The goal is to find the share of Br replaced by I at which the lattice parameter b for BeBr2 (Ibam) comes to 10.8807 Å, within 0.0200 Å. I ran r2SCAN+D3(BJ) calculations in the unnamed code at several settings. Runs are limited to 0, 25, 50, 75 and 100 %, and no other settings are available.

I started at 100 % and got 11.3917 Å. Since the first run used an extreme setting and its value was too high, the search can only move one way from there. The next run, with 75 %, gave 11.3011 Å. That moved the right way but not far enough, so the next run is further on, at 25 %. It gives 10.8324 Å. The results at 25 % and 75 % bracket the target. Running at 50 %, between the two, gives 10.8751 Å. Good enough, as it's inside the tolerance, and the search ends there. Interpolated between the runs, the setting for exactly 10.8807 Å is about 50.3 %.